The target is an electron affinity of 3.867 eV, within 0.070 eV. The candidates are 12 films that contain tellurium. One candidate at a time is calculated with PBE in GPAW.

The table below lists one value per candidate. That value is the band gap, taken from earlier calculations.

| candidate | crystal structure | film | band gap (eV) |
|---|---|---|---|
| CdHgTeSe(11-20) | P3m1 | 6.8 Å | 1.36 |
| SnPbTeS(11-20) | R3m | 6.6 Å | 0.45 |
| Cd2TeSe(110) | – | 9 Å, Te at the surface | 1.23 |
| Ge2BiSbTe5(010) | Cm | 9.2 Å | 0.00 |
| MgCd2Te3(11-20) | P3m1 | 4.6 Å | 2.22 |
| SnPbTe2(11-20) | R-3m | 9.2 Å | 0.74 |
| K2Te(111) | antifluorite | 19.0 Å | 2.07 |
| Ge2SnTe2Se(11-20) | P3m1 | 8.4 Å | 0.71 |
| LiInTe2(110) | I-42d | 4.6 Å | 1.70 |
| AgSnTeSe(11-20) | R3m | 8.4 Å | 0.24 |
| Ba4In2Te2S5(100) | P4/mbm | 8.5 Å | 2.04 |
| Ge5Te3SeS(010) | Cm | 6.2 Å | 0.73 |

Earlier results for films that contain tellurium show a trend. Those with a larger band gap mostly have a smaller electron affinity. This guides the choice of candidate.

The search starts with Ba4In2Te2S5(100). The result is 2.857 eV.

The result falls short. Next comes Cd2TeSe(110), with a smaller band gap of 1.23 eV. The calculation gives 4.025 eV.

The last two results, joined by a straight line, suggest a band gap of about 1.34 eV. Among those left, CdHgTeSe(11-20) (1.36 eV) is closest, and it gives 4.096 eV.

The step to CdHgTeSe(11-20) went the wrong way. The rule of thumb does not always hold. The band gap is one factor among others. To bring the value down, we pick a crystal with a larger band gap: LiInTe2(110), at 1.70 eV. This gives 3.878 eV.

This result meets the target of 3.867 eV. The search ends with this crystal.